### GaAlAs2 (P3m1): finding the thickness of a film with (11-20) faces that gives a chosen minimum direct gap

For GaAlAs2 (P3m1), the minimum direct gap depends on the thickness of a film with (11-20) faces. Runs with PBEsol in the unnamed code are used to find where it equals 1.37 eV, within 0.03 eV. Calculations can be run only at the settings 4, 8, 12 and 16 Å.

A first calculation at 16 Å gives 1.21 eV.

The opening run sat at one end of the range of settings. Its value is too low. This leaves only the settings on one side. The search continues with 12 Å, which yields 1.38 eV.

At 12 Å, the value of 1.38 eV lies within the tolerance. The search ends after two runs.